**Identifying a crystal with the required exciton binding energy among crystals that contain zinc**

The aim is to identify which of 10 crystals that contain zinc has an exciton binding energy of 0.44 eV, within 0.08 eV. The exciton binding energy is calculated for one candidate at a time, using HSE06+BSE in VASP. All calculations were performed on structures that had been relaxed beforehand with r2SCAN. The table below lists the previously calculated refractive index at 589 nm with excitons for each of the candidates.

```
candidate,structure,"refractive index at 589 nm, with excitons"
HfZnF6,R-3,1.6
Mg3ZnSi2O8,R-3m,1.8
TiZnF6,R-3,1.7
Mg3Zn2O5,Immm,1.9
ZrZnF6,R-3,1.6
TiZnO3,R-3,2.4
ZrZnN2,P3m1,3.0
ZnTlF3,cubic perovskite,2.0
Mg6ZnO7,I4/mmm,1.8
ZnAgF3,cubic perovskite,1.7
```

The selection of candidates is guided by earlier results for crystals that contain zinc, in which a higher refractive index at 589 nm with excitons mostly goes with a smaller exciton binding energy.

TiZnF6 is taken as the first candidate. The calculated exciton binding energy is 2.41 eV. As the result is too high, a candidate with a higher refractive index at 589 nm with excitons is taken next. For TiZnO3 (2.4), the calculation gives 0.43 eV. This crystal is therefore the one sought, and the search ends after two runs.